**LiCuS2 (Pnnm): volume per atom against biaxial strain in the (010) plane**

Search over biaxial strain in the (010) plane for LiCuS2 (Pnnm). Goal: volume per atom = 15.62 Å³ within 0.04 Å³. Runs: PBEsol, VASP. Runs are available only at -4.5, -3, -1.5 and 0 %.

At 0 %: 15.84 Å³. Value so far is too high. Since stretching a crystal usually gives it more volume, the next setting is -3 %, which gives 15.36 Å³. A line through the last two results gives about -1.4 %. Nearest setting is -1.5 %, result 15.60 Å³. This is within the tolerance around the target of 15.62 Å³, so the search ends here after three runs.

For reference, the runs in the order performed:

| strain (%) | volume per atom (Å³) |
|---|---|
| 0 | 15.84 |
| -3 | 15.36 |
| -1.5 | 15.60 |